**Mg (hcp): pressure required for a given mean nearest-neighbour distance**

We look for the pressure at which Mg (hcp) has a mean nearest-neighbour distance of 3.143 Å, within 0.002 Å. The runs use r2SCAN in VASP. Only the following settings are available for calculation: 0, 0.5, 1 and 1.5 GPa.

The first run, at 0 GPa, gives 3.157 Å.

With the value too high, the next setting is chosen on the side indicated by physics: pressure usually brings the atoms closer together. This gives 1 GPa, with the result 3.132 Å.

A straight line through the last two runs reaches the target at about 0.56 GPa. The nearest available setting is 0.5 GPa, which gives 3.144 Å.

The tolerance is met, so no further run is needed.